Searching among crystals that contain tellurium for a chosen longitudinal speed of sound

This search asks which of 13 crystals that contain tellurium reaches a longitudinal speed of sound of 4.230 km/s, with a tolerance of 0.060 km/s. The calculations use PET-MAD-S 1.6 in UPET and treat the candidates one by one.

Earlier calculations have already provided the mean nearest-neighbour distance for every candidate, as shown in the table below.

| candidate | mean nearest-neighbour distance (Å) |
|---|---|
| MgZnTeSe (Pmm2) | 2.562 |
| ZnTe (zinc blende) | 2.646 |
| Cd4TeSe2S (Cm) | 2.627 |
| Cd8Te4Se3S (P3m1) | 2.673 |
| Zn4TeSe3 (Amm2) | 2.479 |
| Sb4Te4SeS (Pm) | 2.828 |
| MoTeO6 (P4mm) | 1.850 |
| Ge8Sn4Te8SeS3 (P3m1) | 2.789 |
| PtReTe2S2 (Imm2) | 2.468 |
| In2TeS (Fdd2) | 2.626 |
| MgZnCdHgTe4 (Aem2) | 2.715 |
| CdCu2SiTe4 (Aem2) | 2.573 |
| Zn8Te3Se3S2 (Pm) | 2.440 |

A helpful pattern comes from earlier results for crystals that contain tellurium: when the mean nearest-neighbour distance is larger, the longitudinal speed of sound is mostly lower. We use this to decide where to look.

To get started, we calculate PtReTe2S2 and obtain 2.802 km/s.

To bring the value up toward the target, we pick a crystal with a smaller mean nearest-neighbour distance, namely Zn8Te3Se3S2 with 2.440 Å. It yields 4.255 km/s.

This crystal therefore meets the target of 4.230 km/s within the tolerance, and the search stops after two runs.